This section identifies which of 11 crystals that contain antimony reaches a minimum direct gap of 0.35 eV to within 0.06 eV. Each candidate is calculated in turn with PBE in SIESTA. All structures used here were relaxed beforehand with PBEsol.

Below, each candidate is listed with its known mean atomic mass.

```
candidate    structure  mean atomic mass (u)
Al2SbP             R3m                    52
In3SbO6             R3                    56
NbSbO4          P2_1/c                    46
Al2In2SbAs3        R3m                    79
Al6SbAs5          P31m                    55
In6SbAsP4           Cm                    84
ScGe2SbTe5          Cm                   106
Al6SbAsP4           Cm                    40
Ga5SbAs4            Cm                    77
Al3SbAs2          P3m1                    59
Ga6SbAsP4           Cm                    62
```

Earlier results for crystals that contain antimony show that those with a higher mean atomic mass mostly have a smaller minimum direct gap. This guides the choice of candidates. As the first candidate, In6SbAsP4 has a minimum direct gap of 0.22 eV. Being below the target, the result calls for a lower mean atomic mass. The next candidate, Al2In2SbAs3 at 79 u, gives 0.28 eV. A straight line through the two most recent results meets the target at a mean atomic mass near 73 u. The nearest remaining candidate, Ga5SbAs4 with 77 u, gives 0.33 eV. This matches the target of 0.35 eV, so the search ends with this crystal.